I looked for a crystal among 12 crystals of space group P2_1 whose transverse speed of sound is 1.407 km/s, allowing 0.090 km/s either way, using PET-OMat-S in UPET on one candidate at a time. The volume per atom of each candidate is known from earlier calculations:

```
candidate,volume per atom (Å³)
CoPdSi2,12.6
CrMoSi2,13.4
NaBiP2Se6,26.9
Ba2SnPbS4,31.6
Pd2Sb2PCl,21.1
MgAlPt2,15.5
CoIrGe2,14.1
NiPdSi2,13.0
CrWO6,13.5
PdRuSi2,13.5
GaFe2P,11.8
WTeO6,13.6
```

The choice is guided by earlier results for crystals of space group P2_1, where a larger volume per atom has mostly come with a lower transverse speed of sound.

The first candidate is PdRuSi2, and its transverse speed of sound comes out as 3.027 km/s. Too high, so I move to a larger volume per atom and pick NaBiP2Se6 (26.9 Å³). The result is 1.360 km/s. The result is close enough to 1.407 km/s, which makes this the crystal I was after.